# Choice of the strain along [100] under uniaxial stress for a wanted uniaxial stress in TlPd5As (P4/mmm)

For TlPd5As (P4/mmm), a uniaxial stress of −0.8 GPa is wanted, within 0.2 GPa. The strain along [100] under uniaxial stress that gives it is found from r2SCAN calculations in VASP. Calculations can be carried out at -2, -1, +1 and +2 %, and at no other settings.

The first run is made at −2 %. It gives −1.8 GPa. The present value is too low. The side to search is set by a known relation: more stretching needs more tensile stress. Accordingly +1 % is used. It yields 1.0 GPa. By a linear estimate, about −0.9 % is needed. This is rounded to −1 %. There, −0.9 GPa is obtained. The result is close enough to −0.8 GPa, and the search is complete.